Selecting, from crystals that contain potassium, a crystal of given elastic constant C12

Among 10 crystals that contain potassium, one with an elastic constant C12 of 15.79 GPa within 2.00 GPa is sought. Candidates are calculated one after the other with PBEsol using the unnamed plane-wave code.

Values of the formation energy, obtained in earlier calculations, are available for all candidates and are given below.

```
candidate,structure,formation energy (eV/atom)
KGeSb,P6_3mc,-0.25
KInSe2,R-3m,-0.85
KSbO2,R-3m,-1.23
K5AgTe3,P-62m,-0.76
K2MnCoF6,P4/mmm,-2.32
K2ZnCdP2,P-6m2,-0.37
KNa2CuO2,I4mm,-1.11
KBaTi2O6,Fm-3m,-2.78
K3NaTe2O8,P-3m1,-1.40
KMg2InS4,I-42m,-1.11
```

Among crystals that contain potassium, a higher formation energy has generally been found to accompany a lower elastic constant C12 in earlier results. The selection of candidates is guided accordingly.

1. The search begins with K5AgTe3, for which the calculation gives 19.20 GPa.
2. The result is above the target, which points to a crystal with a higher formation energy. For K2ZnCdP2, with a formation energy of -0.37 eV/atom, the value obtained is 39.91 GPa.
3. The value obtained for K2ZnCdP2 moved in the wrong direction, indicating that the formation energy is not all that governs the result. To lower the result, a candidate with a higher formation energy is selected, namely KGeSb (-0.25 eV/atom). It yields 16.34 GPa.

With this result, the crystal sought has been found, the target of 15.79 GPa having been met after three runs.